**Search for the share of Cd replaced by Zn that gives CdTe (zinc blende) the wanted band gap**

Here the question is at what share of Cd replaced by Zn the band gap of CdTe (zinc blende) comes to 0.716 eV within 0.030 eV, and it is answered by PBE+D3 calculations run in CP2K. At 0, 25, 50, 75 and 100 %, and at no other setting, runs could be performed.

The first run, at 75 %, gives 1.060 eV. This is above the target, and since a single run does not show which direction to take, a second run follows at 25 %, giving 0.823 eV. The linear estimate based on the last two runs is about 2 %. Running at the nearest available setting, 0 %, yields 0.729 eV. This lies within the tolerance, so the search ends here.